### Adjusting biaxial strain in the (0001) plane to reach a set minimum direct gap for CdSnF6 (R-3)

This section looks for the biaxial strain in the (0001) plane at which the minimum direct gap of CdSnF6 (R-3) is 3.680 eV, within 0.005 eV. All runs use PBEsol+D3(BJ) in GPAW. PBE was used beforehand to relax the crystal structures. The accessible settings are limited to 0, +1.5, +3 and +4.5 %, and no intermediate values can be run.

The search starts at 0 %, which gives 3.772 eV. With the first run at the end of the available range and its result too high, all remaining candidates lie on one side. +1.5 % is tried next and gives 3.750 eV.

This moved toward the target without reaching it, so +3 % is tried next and gives 3.720 eV. The last two runs, joined by a straight line, put the target near +5.0 %. +4.5 % is the closest available setting and gives 3.681 eV. The search is complete, since this value is within the tolerance.